Screening films that contain zirconium for a target density of states near the Fermi level

Among 13 films that contain zirconium, one with a density of states near the Fermi level of 0.654 states/eV per atom, within 0.040 states/eV per atom, is sought. Candidates are calculated one at a time with PBEsol in GPAW.

The table lists the mean nearest-neighbour distance of each candidate, as obtained in earlier calculations.

```
candidate       crystal structure                     film  mean nearest-neighbour distance (Å)
ZrCu2P2(0001)               P-3m1                   12.2 Å                               2.3239
ZrRu(110)               CsCl type                    6.9 Å                               2.7386
Zr2Ir(101)                 I4/mcm                    6.4 Å                               2.6528
Zr2ZnPd(110)                    –  10 Å, Pd at the surface                               2.8058
ZrGeSb(101)                P4/nmm                   10.4 Å                               2.7854
ZrTa2C3(10-10)              P-3m1                    8.3 Å                               2.0874
ZrP2(010)                    Pnma                    5.2 Å                               2.3410
ZrTaSi4(110)                 F222                    4.3 Å                               2.5310
ZrTiN2(110)                P4/mmm                    4.4 Å                               2.1016
ZrTiC2(11-20)                R-3m                    4.8 Å                               2.1557
ZrTiSi3Ge(100)                 C2                    6.5 Å                               2.5510
ZrNbC2(10-10)                R-3m                    5.6 Å                               2.0669
SrZrPI(11-20)                 R3m                    6.1 Å                               2.7448
```

In earlier results for films that contain zirconium, the density of states near the Fermi level is mostly higher where the mean nearest-neighbour distance is larger. Candidates are chosen accordingly.

The search starts with ZrP2(010), whose density of states near the Fermi level comes out as 0.245 states/eV per atom.

This is too low, so a crystal with a larger mean nearest-neighbour distance comes next: ZrRu(110), with 2.7386 Å. It gives 0.823 states/eV per atom.

A straight line through the last two results puts the target at a mean nearest-neighbour distance of about 2.6223 Å. Of those left, Zr2Ir(101) comes nearest (2.6528 Å) and gives 1.216 states/eV per atom.

Zr2Ir(101) moved the result away from the target, so the mean nearest-neighbour distance is not the only factor. The search continues. Since the value is too high, the search moves to a smaller mean nearest-neighbour distance: ZrTaSi4(110) (2.5310 Å), giving 0.639 states/eV per atom.

The result is within the tolerance, and this crystal is the one sought.